## Finding the pressure that gives Sc2SeO2 (I4/mmm) the wanted lattice parameter c

The question addressed here is at which pressure the lattice parameter c of Sc2SeO2 (I4/mmm) reaches 11.0284 Å, within 0.0300 Å, and calculations with the unnamed code at the PBEsol level are used to answer it. In practice this question can only be addressed at 0, 5, 10 and 15 GPa, since these are the only settings at which runs are possible.

The opening run is made at 0 GPa and returns 11.2209 Å. The result so far was too high, and since pressure usually shortens the lattice parameters, the next run used 5 GPa, which gave 11.0096 Å. Since this meets the target of 11.0284 Å within the tolerance, the search ended here, having required two runs in all.